Selection by formation energy among crystals that contain mercury

Among 12 crystals that contain mercury, one with a formation energy of -1.605 eV/atom, within 0.060 eV/atom, is sought. The formation energy is calculated for one candidate at a time at the PBE level with Quantum ESPRESSO 7.5. The following table gives the mean atomic mass of each candidate, which is known in advance.

| candidate | structure | mean atomic mass (u) |
|---|---|---|
| HgPbSe2 | I4/mcm | 141.4 |
| Sr2HgB2O6 | R-3m | 44.9 |
| Zn4HgS5 | I-4m2 | 62.2 |
| Hg2PF | R3m | 112.8 |
| Mg3Hg | P6_3/mmc | 68.4 |
| VInHg2As4 | I-4 | 108.3 |
| La4ZnHgSe8 | I-4 | 103.8 |
| BeCd2Hg2Te5 | R3m | 127.3 |
| CdHgSbCl | P3m1 | 117.6 |
| SrAg2Hg | Cmcm | 126.0 |
| MgHg4S5 | R3m | 98.7 |
| Mg2Zn2HgO5 | R3m | 46.0 |

Earlier results for crystals that contain mercury show that a higher mean atomic mass mostly goes with a higher formation energy, and this trend is used to guide the choice of candidates.

The first candidate, BeCd2Hg2Te5, yields a formation energy of -0.247 eV/atom. As the result is too high, Mg3Hg is calculated next, its mean atomic mass of 68.4 u being lower. It yields -0.154 eV/atom. This result for Mg3Hg runs counter to the rule of thumb, so the mean atomic mass cannot be the sole determining factor. The search continues with the remaining candidates. A lower mean atomic mass is sought next because the value is too high, and Sr2HgB2O6, with a mean atomic mass of 44.9 u, gives -2.252 eV/atom. Linear estimation based on the last two results indicates a mean atomic mass of roughly 52.1 u. The candidate nearest to this, Mg2Zn2HgO5 at 46.0 u, results in -1.608 eV/atom. Mg2Zn2HgO5 meets the target of -1.605 eV/atom with -1.608 eV/atom, after four runs.